Among 11 crystals with the cubic perovskite structure, I looked for a minimum direct gap of 3.24 eV to within 0.20 eV, calculating one candidate at a time with LDA in Elk. I used crystal structures that had already been relaxed with PBE. The mean atomic mass is already known for all candidates, as listed here:

```
candidate  mean atomic mass (u)
SnPbO3                       75
CsPbF3                       79
RbMgF3                       33
KMgF3                        24
YAlO3                        33
BaZrO3                       55
HfPbO3                       87
PbTiO3                       61
CsMgF3                       43
CsHgF3                       78
NaMgF3                       21
```

Earlier results for crystals with the cubic perovskite structure show that those with a higher mean atomic mass mostly have a smaller minimum direct gap, and I used this to guide my choice.

I started with HfPbO3, which gives 2.36 eV.

That is too low, so next comes a crystal with a lower mean atomic mass: CsHgF3, with 78 u. It gives 2.21 eV.

The rule of thumb failed for CsHgF3, whose result moved away from the target. So the mean atomic mass is only part of the picture, and I continued. Falling short of the target, I turned to a crystal with a lower mean atomic mass, PbTiO3 at 61 u. It gives 1.60 eV.

Against the rule of thumb, the result for PbTiO3 drifted away from the target. The mean atomic mass alone does not decide, and I went on. Since the value is too low, I chose CsMgF3, with a mean atomic mass of 43 u, which is lower. The result is 6.38 eV.

The linear estimate from the last two results is a mean atomic mass of about 55 u. BaZrO3, with 55 u, is nearest among those left and gives 3.29 eV.

So this is the crystal the search was meant to find.